Searching among crystals that contain scandium for a target formation energy

Among 16 crystals that contain scandium, the aim is to find one with a formation energy of −0.8602 eV/atom, within 0.1000 eV/atom, calculating one candidate at a time with MACE-MPA-0 in MACE 0.3.16. The table below lists the mean nearest-neighbour distance of each candidate, taken from earlier calculations.

| candidate | structure | mean nearest-neighbour distance (Å) |
|---|---|---|
| ScAl5Ag6O12 | P-31m | 2.0027 |
| LuSc2BiO6 | R32 | 2.1285 |
| ScNbPt2 | Amm2 | 2.7220 |
| ScGa3In2N6 | P31m | 2.0072 |
| CsScHf2O6 | P4/mmm | 2.2007 |
| Sc5GaN6 | C2/m | 2.2217 |
| LuYScAlO6 | R3 | 2.0302 |
| Ba3Sc2HfO9 | P-3m1 | 2.2691 |
| BaSc2Si2O8 | P-3c1 | 1.7783 |
| Sc2GaP3 | P-6m2 | 2.6328 |
| YSc3Ga3In2Sb9 | P31m | 2.9139 |
| Sc3GaN4 | Pm-3m | 2.2344 |
| ScTaSi2O8 | I-4 | 1.7395 |
| ScAgS2 | I-42d | 2.4921 |
| ScN | zinc blende | 2.1228 |
| La2ScAl3O9 | Cmmm | 2.0132 |

Within crystals that contain scandium, earlier results show that the formation energy is mostly higher where the mean nearest-neighbour distance is larger. This tendency guides the selection.

The first candidate is Ba3Sc2HfO9, with a formation energy of −3.1321 eV/atom. Since the value is too low, a crystal with a larger mean nearest-neighbour distance is chosen next. This is YSc3Ga3In2Sb9, with 2.9139 Å, and it gives −0.3101 eV/atom. Drawing a straight line through the last two results places the target near a mean nearest-neighbour distance of 2.7882 Å. The closest remaining candidate is ScNbPt2, with 2.7220 Å, which yields −0.8411 eV/atom. This crystal is therefore the one that was sought.